## Adjusting the pressure to reach a target volume per atom in SiGe2Pb (P3m1)

I looked for the pressure at which SiGe2Pb (P3m1) has a volume per atom of 26.2 Å³, allowing 0.1 Å³ either way, using PBEsol in CP2K. Please keep in mind that the runs are restricted to 0, 1.5, 3, 4.5 and 6 GPa.

The starting point was 0 GPa, where the result was 27.0 Å³. It is known that pressure lowers the volume per atom. As the value was too high, the next run used 3 GPa, and the result was 25.6 Å³. A linear estimate based on the last two runs gives about 1.7 GPa, so I took the nearest available setting, 1.5 GPa. It gave 26.2 Å³. With this result the target is met within the tolerance, after three runs.